Determination of the strain along [0001] under uniaxial stress at which HfTiCrN3 (P3m1) attains a specified transverse strain

This entry determines, by calculations with SevenNet-l3i5 in SevenNet, the strain along [0001] under uniaxial stress that brings the transverse strain of HfTiCrN3 (P3m1) to 0.78 % within 0.08 %. Results can be obtained at -2.4, -1.2, +1.2 and +2.4 % and at no other setting.

At +2.4 %, the starting point, the result is −0.72 %.

The last value was too low, and a crystal that is stretched in one direction usually shrinks across it. Accordingly, +1.2 % is tried next and yields −0.33 %.

The straight line through the two most recent results meets the target at about −2.2 %. The nearest possible setting is −2.4 %, and it gives 0.82 %.

That result lies within the tolerance, and the search is complete.